Here the question is at which biaxial strain in the (110) plane the mean nearest-neighbour distance of Ba2SnO4 (I4/mmm) comes to 2.29 Å (within 0.01 Å). Calculations with MACE-MPA-0 in MACE provide the answer. Runs are available at -3, -1.5, 0, +1.5 and +3 % and at no other settings.

Beginning at 0 %, we find 2.26 Å.
The value so far is too low. Since stretching a crystal usually moves its atoms apart, the next run moved to +3 %, which gave 2.31 Å.
Following a straight line through the two most recent runs, we expect the target around +1.8 %. At +1.5 %, the nearest available setting, we obtain 2.29 Å.
The result falls within the tolerance, so this setting is the one we keep.